Runs with PBE+rVV10L in VASP 6.6.1 search for the pressure that brings the minimum direct gap of ZrHfCl8 (P2) to 3.29 eV, within 0.03 eV. The crystal structures were relaxed beforehand with PBE+D3(BJ). The available settings are 0, 2, 4 and 8 GPa, and nothing in between can be run.

The first run, at 0 GPa, gives 3.59 eV. Already at an end of the range, the first run gave a value that is too high. That leaves settings on one side only. Next is 2 GPa, which gives 3.38 eV. Going the same way, the search continues at 8 GPa. Result: 2.99 eV. A straight line through the last two runs reaches the target near 3.4 GPa. The nearest available setting is 4 GPa, which gives 3.22 eV. The search ends without a match. Between the neighbouring settings 2 GPa and 4 GPa the target of 3.29 eV is crossed, yet both results miss the tolerance. 4 GPa comes closest, at 3.22 eV. Linear interpolation puts the target near 3.1 GPa.